The aim is to identify, among 11 crystals of space group F-43m that contain tin, a crystal whose density of states near the Fermi level is 0.262 states/eV per atom within 0.020 states/eV per atom. Candidates are calculated sequentially with WC, using SIESTA. The mean nearest-neighbour distance of each candidate is known from earlier calculations and is listed below.

| candidate | mean nearest-neighbour distance (Å) |
|---|---|
| Ni2PdSn | 2.62 |
| CuAgPdSn | 2.75 |
| Ni2AuSn | 2.67 |
| Li2AgSn | 2.82 |
| NiAg2Sn | 2.78 |
| CoNi2Sn | 2.53 |
| CuAgPtSn | 2.76 |
| Ni2CuSn | 2.56 |
| CoCuAgSn | 2.68 |
| Ni2AgSn | 2.66 |
| NiCuAgSn | 2.69 |

Among crystals of space group F-43m that contain tin, a larger mean nearest-neighbour distance has in earlier results mostly gone with a lower density of states near the Fermi level, and the choice is made accordingly.

1. Starting with CoNi2Sn, the calculated density of states near the Fermi level is 1.370 states/eV per atom.
2. This is above the target, so a crystal with a larger mean nearest-neighbour distance is taken next: Li2AgSn, with a mean nearest-neighbour distance of 2.82 Å. It gives 0.261 states/eV per atom.

The result agrees with the target of 0.262 states/eV per atom within the tolerance, and this crystal is therefore the one that was sought.